Finding the share of Nb replaced by W at which NbVC (P3m1) attains a chosen density

The aim here is to find at which share of Nb replaced by W the density of NbVC (P3m1) comes to 8.555 g/cm³, within 0.200 g/cm³. I answer this with r2SCAN calculations in GPAW. Calculations can be carried out only at the following settings: 0, 33.3, 66.7 and 100 %.

I began at 100 % and obtained 11.722 g/cm³. Starting from an extreme setting gave a value that was too high. With every remaining setting on one side, 33.3 % was tried next, and the result was 8.443 g/cm³. The result agrees with the target within the tolerance, and the search was complete after two runs.